The question here is at which biaxial strain in the (001) plane the density of states near the Fermi level of FeNi2Ge (P4/mmm) reaches 0.728 states/eV per atom, within 0.004 states/eV per atom. We answer it with PBEsol calculations in the unnamed plane-wave code. The set of settings that can be run is fixed to -2, -1, 0, +1 and +2 %.

To begin, we calculate at 0 %. The result is 0.743 states/eV per atom. We are above the target, but one run does not give us a slope. At −1 %, the next run gives 0.727 states/eV per atom. This meets the target within the tolerance. The search took two runs in total. Exactly 0.728 states/eV per atom would correspond to about −0.94 %, going by interpolation between the runs.